Target: a volume per atom of 41.47 Å³ for CsPbBr3 (cubic perovskite), within 0.01 Å³. I vary the strain along [110] under uniaxial stress and calculate with SCAN, using VASP 6.6.1. The available settings are -0.5, 0, +0.5 and +1 %, and nothing in between.

First run, at 0 %: 41.42 Å³. Current result: too low. Because stretching a crystal usually gives it more volume, the next setting is +1 %. It gives 41.52 Å³. A linear estimate gives about +0.50 %. I take +0.5 %, the nearest setting, and get 41.47 Å³. This is close enough to 41.47 Å³. The search ends after three runs.